The task is to find the number of layers at which the minimum direct gap of MoSe2 (R3m) reaches 1.35 eV, within 0.01 eV, using LDA+SOC calculations in GPAW. Structures used here come from an earlier relaxation with PBE+D3(BJ). The available settings were limited to 1, 2, 3 and 4 layers.

The search begins at 4 layers, with a result of 1.20 eV. Starting at the edge of the range produced a result that was too low. The search therefore continues on the one remaining side with 3 layers, for which the calculation gives 1.28 eV.

Since the value moved toward the target without reaching it, the setting is pushed on to 2 layers. The result is 1.35 eV. That result lies close enough to 1.35 eV, so no further run is needed.